At which share of Cs replaced by Rb does the mean nearest-neighbour distance of CsPbBr3 (Pnma) reach 3.0960 Å, within 0.0010 Å? To answer this, calculations with r2SCAN in the unnamed code are run at several settings. A run is possible at each of 0, 25, 50, 75 and 100 %, and these are the only settings we can use.

Starting at 0 %, we obtain 3.1164 Å. With the first setting at the end of the range giving a value that is too high, there is only one direction left in which to look. The search therefore continues with 25 %, which yields 3.1081 Å. Drawing a straight line through the two latest results, we expect the target near 61 %. We therefore run at 50 %, the closest setting available, and obtain 3.1034 Å. A straight line through the last two runs reaches the target at about 89 %. The nearest available setting is 100 %, and there the result is 3.0884 Å. From the last two points, a straight line hits the target at about 75 %. Running at 75 %, as close as the settings allow, yields 3.0961 Å. That is within the tolerance around the target of 3.0960 Å, which brings the search to an end.